**Screening crystals that contain oxygen by longitudinal speed of sound**

Using SevenNet-0 in SevenNet, we calculate the longitudinal speed of sound of candidates from a set of 9 crystals that contain oxygen, one at a time, until one lies within 0.10 km/s of 3.08 km/s. The table below lists the volume per atom of each candidate, taken from earlier calculations.

```
candidate           volume per atom (Å³)
MgZnSiGeO6 (R3)                      9.7
Mg3HgO4 (P2/m)                      11.1
CdCu2SiO4 (Pmn2_1)                  12.4
Zr3HfO8 (R-3m)                      11.3
Ge3Se5O (P1)                        26.7
Ba2NaRuO6 (Fm-3m)                   14.6
Na3Li2ReO6 (C2)                     11.2
CdO (wurtzite)                      17.0
NbInO4 (P2/c)                       12.6
```

Within crystals that contain oxygen, earlier results link the two properties. Crystals with a larger volume per atom mostly have a lower longitudinal speed of sound, and we pick the next candidate with this in mind.

The search begins with CdO. Its longitudinal speed of sound is 4.23 km/s. We are above the target. The next crystal, Ge3Se5O, has a larger volume per atom (26.7 Å³) and gives 3.07 km/s. This crystal meets the target of 3.08 km/s within the tolerance, so we stop after two runs.